The aim is to find the biaxial strain in the (100) plane at which CuBSe2 (I-42d) has a mean nearest-neighbour distance of 2.1754 Å, within 0.0005 Å. Each run is a PET-OMat-S calculation in UPET 0.3.1. The available settings are -0.5, 0, +0.5 and +1 %, and no others can be run.

The search starts at +0.5 %. The result is 2.1782 Å.

The current result is too high, and stretching a crystal usually moves its atoms apart. The search therefore continues with -0.5 %, which gives 2.1709 Å.

Drawing a straight line through the last two results puts the target near +0.12 %. The next run is at 0 %, the nearest setting available, and gives 2.1751 Å.

This is within the tolerance. The search is complete.

For reference, the runs described so far are listed below in their original order.

| strain (%) | mean nearest-neighbour distance (Å) |
|---|---|
| 0.5 | 2.1782 |
| -0.5 | 2.1709 |
| 0 | 2.1751 |